Which share of Si replaced by C gives Si3GeSn2N8 (Pm) a formation energy of -0.340 eV/atom? A deviation of up to 0.060 eV/atom is accepted. The formation energy is calculated with PBE in Quantum ESPRESSO. Only 0, 33.3, 66.7 and 100 % are open to calculation.

The first setting tried is 66.7 %. It yields 0.411 eV/atom.

This is too high. With a single run the direction is unknown, so we test 100 % and get 0.770 eV/atom.

The direction was wrong. We turn to 33.3 %, on the other side, which gives 0.022 eV/atom.

A straight line through the last two runs reaches the target near 1 %. The nearest available setting is 0 %, which gives -0.345 eV/atom.

That is within the tolerance, so no further run is needed. Total: four runs.